I looked for the strain along [001] under uniaxial stress at which the minimum direct gap of MgO (rock salt) comes to 5.767 eV, within 0.010 eV, using r2SCAN in VASP. Runs are possible only at -2, -1, 0, +1 and +2 %.

The first setting is +2 %. The result is 5.578 eV. With the first run at the limit of the range giving a value that was too low, every remaining setting lies on one side of it. Next in line was +1 %, which gave 5.655 eV. A linear estimate through the last two runs gives about -0.5 %. 0 % is the nearest setting there, with 5.729 eV.

The value moved toward the target but did not reach it. At -1 %, further along, it is 5.772 eV. That is close enough to 5.767 eV, so no further runs are needed. Between the runs, interpolation gives 5.767 eV at about -0.88 %.

For reference, the full list of runs, oldest first:

```
strain (%)  minimum direct gap (eV)
2                             5.578
1                             5.655
0                             5.729
-1                            5.772
```